**Screening crystals that contain indium for a target volume per atom**

To find which of 12 crystals that contain indium came to a volume per atom of 25.94 Å³, within 0.70 Å³, candidates were calculated singly in GPAW 26.7.0 with RPBE. Below, the already known mean atomic mass is listed for every candidate.

| candidate | mean atomic mass (u) |
|---|---|
| Al2InSbAs2 (I-4m2) | 73.40 |
| AlInSbAs (Pm) | 84.62 |
| AlInAsP (P3m1) | 61.92 |
| InN (rock salt) | 64.41 |
| In2O3 (R-3c) | 55.53 |
| InAlN2 (P3m1) | 42.45 |
| In3Bi (Fm-3m) | 138.36 |
| GaInAs2 (P3m1) | 83.60 |
| GaInAsP (R3m) | 72.61 |
| Al2InP3 (P3m1) | 43.62 |
| GaInN2 (P3m1) | 53.14 |
| AlInP2 (P3m1) | 50.94 |

Earlier results for crystals that contain indium showed that those with a higher mean atomic mass mostly had a larger volume per atom, and this guided the choice of candidates. The first candidate was AlInSbAs, whose volume per atom came out as 30.41 Å³. Too high. The search moved to a lower mean atomic mass and chose InN, at 64.41 u, which gave 13.25 Å³. A straight line through the last two results put the target at a mean atomic mass of about 79.36 u. Of the remaining candidates, GaInAs2 came nearest, at 83.60 u, and it gave 27.54 Å³. Taking a linear estimate through the two latest results, the target corresponded to a mean atomic mass of about 81.45 u. Al2InSbAs2 came nearest with 73.40 u and gave 28.26 Å³. The result for Al2InSbAs2 moved away from the target, against the rule of thumb, so the mean atomic mass was not all that counted. To bring the value down, GaInAsP was calculated next, its mean atomic mass being 72.61 u and thus lower. The result was 25.87 Å³. The crystal therefore met the requirement, and the search stopped here.